Searching films with (11-20) faces that contain oxygen for a given work function

Which of 12 films with (11-20) faces that contain oxygen has a work function of 5.2 eV, within 0.1 eV? The work function is calculated for one candidate at a time with r2SCAN in the unnamed code.

For each candidate, the mean nearest-neighbour distance is already known from previous calculations. The table below shows these values.

| candidate | crystal structure | film | mean nearest-neighbour distance (Å) |
|---|---|---|---|
| MoGeO2(11-20) | R-3m | 5.6 Å | 2.0260 |
| SrZrO2(11-20) | R3m | 3.6 Å | 2.1850 |
| LiOsO3(11-20) | R-3c | 5.1 Å | 1.8619 |
| BaRu2O6(11-20) | P-31m | 10.6 Å | 1.9521 |
| LiTiO2(11-20) | R-3m | 8.6 Å | 1.9523 |
| La2CoCuO6(11-20) | R-3 | 5.5 Å | 1.9410 |
| NaMoO2(11-20) | R-3m | 8.5 Å | 2.0977 |
| TiAlBi2O6(11-20) | R-3 | 8.3 Å | 1.9445 |
| RuO3(11-20) | P6_322 | 4.7 Å | 1.7475 |
| InCuO2(11-20) | P3m1 | 7.0 Å | 1.9648 |
| Ti6NO2(11-20) | P-31m | 7.7 Å | 2.0326 |
| Mo2O3(11-20) | R-3c | 9.3 Å | 2.0143 |

Among films with (11-20) faces that contain oxygen, a larger mean nearest-neighbour distance has in earlier results mostly gone together with a smaller work function. The search draws on this tendency. Starting with LiTiO2(11-20), we obtain 2.8 eV. The result falls short of the target. We therefore turn to RuO3(11-20), whose mean nearest-neighbour distance of 1.7475 Å is smaller. Its value is 6.7 eV. A linear estimate gives a mean nearest-neighbour distance of about 1.8263 Å for the target. Of the candidates left, LiOsO3(11-20) lies closest, at 1.8619 Å. It gives 5.1 eV. The tolerance is satisfied. The search ends with this crystal.